## Finding among crystals of space group Pm that contain sulfur a crystal with a target band gap

Using HSE06 in PySCF 2.15.1, we calculated the band gap of one candidate at a time, looking among 8 crystals of space group Pm that contain sulfur for a value of 1.197 eV within 0.020 eV. Before these calculations, the crystal structures had been relaxed with rev-vdW-DF2. The table below listed the candidates with their mean atomic mass, which was known before the search began.

```
candidate     mean atomic mass (u)
Ge3SnTeSeS2                  75.91
Ge3SnTe2S2                   81.99
Ge2Sn2TeSe2S                 87.54
Sn2Pb2Se3S                  115.10
Ge2Sn2Se3S                   81.46
Ge3SnSe2S2                   69.83
GeSnSeS                      75.59
Ge4SeS3                      58.21
```

The choice was guided by earlier results for crystals of space group Pm that contain sulfur: among them, a higher mean atomic mass mostly came with a smaller band gap. Starting with Ge2Sn2TeSe2S, we found a band gap of 0.899 eV. The last value fell short of the target, so Ge3SnSe2S2, with its lower mean atomic mass of 69.83 u, was calculated next, giving 1.297 eV. According to a straight line through the two latest points, the target corresponded to a mean atomic mass near 74.28 u. We chose GeSnSeS, whose mean atomic mass of 75.59 u came closest, and obtained 0.980 eV. The search was closed after three runs. Based on what had been computed and on the rule that steered the choice of candidates, a mean atomic mass between 69.83 u and 75.59 u was expected for the wanted crystal. No untried candidate fell between those bounds. The result nearest to the goal was 1.297 eV, obtained for Ge3SnSe2S2.